This section seeks, among 10 crystals that contain lanthanum, one whose density of states near the Fermi level is 0.477 states/eV per atom within 0.030 states/eV per atom. Each candidate is calculated in turn with PBEsol in VASP.

Earlier calculations give the volume per atom of each candidate, as listed below.

| candidate | structure | volume per atom (Å³) |
|---|---|---|
| LaSmCu2Rh2 | Imm2 | 17.26 |
| LaRu2As2 | I4/mmm | 18.28 |
| LaRh2B2C | I4/mmm | 12.69 |
| LaSiGe | P6_3/mmc | 22.10 |
| LaAu | CsCl type | 25.59 |
| LaMg2Mn | P4/mmm | 22.60 |
| La2Ti2TeO5 | P4/mmm | 15.31 |
| LaFe2Pb2 | I4/mmm | 22.36 |
| LaYTi2Se6 | Fm-3m | 23.15 |
| La2TiCoO6 | Fm-3m | 11.37 |

As earlier results for crystals that contain lanthanum show, those with a larger volume per atom tend to have a higher density of states near the Fermi level, which serves as a guide in choosing candidates.

First, LaSiGe is calculated, giving a density of states near the Fermi level of 0.711 states/eV per atom.

To bring the value down, the next candidate is LaRu2As2, whose volume per atom is smaller at 18.28 Å³. The result is 0.494 states/eV per atom.

Here the tolerance is met, and this crystal is the one that was looked for.